Task: find the biaxial strain in the (001) plane at which the strain normal to the plane of Li4AlGa3O8 (P1) reaches 0.92 %, within 0.20 %. Calculations with r2SCAN in VASP 6.6.1 answer this. Calculations can be set up at -2.4, -1.2, +1.2 and +2.4 % and at no other settings.

Starting at +1.2 % gives -0.94 %. The current value is too low, and a crystal that is stretched in a plane usually gets thinner across it. The search therefore moves to -1.2 %. The result there is 1.05 %. The result lies within the tolerance, and no further runs are needed. Between the runs, interpolation gives about -1.04 % for exactly 0.92 %.